At which pressure does the volume per atom of Ti3Sn (P6_3/mmc) reach 16.5 Å³, within 0.1 Å³? We answer this with PBEsol calculations in GPAW. No setting other than 0, 3, 6, 9 and 12 GPa can be sampled.

At 9 GPa, the initial calculation yields 16.3 Å³.

The value obtained so far is too low. It is known that pressure lowers the volume per atom, so the search moves to 3 GPa and obtains 16.9 Å³.

A linear estimate from the last two points places the target near 7.0 GPa. We run the closest setting, 6 GPa, and obtain 16.6 Å³.

This value falls inside the tolerance, which concludes the search.

All runs described above are listed below in the order performed.

| pressure (GPa) | volume per atom (Å³) |
|---|---|
| 9 | 16.3 |
| 3 | 16.9 |
| 6 | 16.6 |